This search aims to identify, among 11 crystals that contain oxygen, one whose mean nearest-neighbour distance equals 2.131 Å within 0.020 Å. The mean nearest-neighbour distance of each candidate is computed individually with PBEsol in VASP.

Values of mean atomic mass, already available for each candidate, are as follows.

| candidate | structure | mean atomic mass (u) |
|---|---|---|
| HfTiW2O8 | Pm | 60.2 |
| VAl6GaO12 | R3 | 23.7 |
| TiC2O6 | C2 | 18.7 |
| Ba3In2Cl2O5 | I4/mmm | 66.0 |
| NaLaHf2O6 | I-42m | 61.5 |
| HfTiV2O8 | Pm | 38.0 |
| V2MoO6 | P4_2/mnm | 32.6 |
| Sn2Bi2O7 | Fd-3m | 69.8 |
| LiAgBi2O6 | R32 | 62.9 |
| FeSO4 | Pnma | 25.3 |
| Li2TaNbO6 | P4/mmm | 38.4 |

Earlier results show a trend for crystals that contain oxygen: those with a higher mean atomic mass mostly have a larger mean nearest-neighbour distance. Candidates are chosen with this in mind.

The first candidate is HfTiV2O8, with a calculated mean nearest-neighbour distance of 1.829 Å. Because the result lies below the target, the choice falls on a crystal with a higher mean atomic mass, namely HfTiW2O8 (60.2 u). The calculated value is 1.971 Å. As the value is too low, a candidate with a higher mean atomic mass is selected, namely Sn2Bi2O7, with 69.8 u. Its result is 2.135 Å. The crystal thus meets the target of 2.131 Å, and the search concludes.